### Adjusting the biaxial strain in the (001) plane until ZnGeAs2 (I-42d) has the wanted mean nearest-neighbour distance

I search for the biaxial strain in the (001) plane that gives ZnGeAs2 (I-42d) a mean nearest-neighbour distance of 2.4678 Å, within 0.0020 Å. The runs use PBEsol in GPAW. The available runs cover 0, +1.5, +3 and +4.5 %, with nothing in between.

The first run, at 0 %, gives 2.4393 Å.
The value so far is too low. Since stretching a crystal usually moves its atoms apart, I move to +3 %, which gives 2.4674 Å.
This lies within the tolerance, so I stop the search.